Question for this entry: at which biaxial strain in its plane does the mean nearest-neighbour distance of Bi2TeSe2 (single layer) come to 2.945 Å (within 0.001 Å)? I answer it with PBE+D3(BJ) runs in CP2K. I can only run the calculations at -1.5, -0.75, 0, +0.75 and +1.5 %.

Starting at 0 %, I get 2.957 Å. The current value is too high, and stretching a crystal usually moves its atoms apart. That points me to -1.5 %, which came out at 2.944 Å. This is within tolerance, so the search ends after two runs. Exactly 2.945 Å would come at about -1.385 %, interpolating between runs.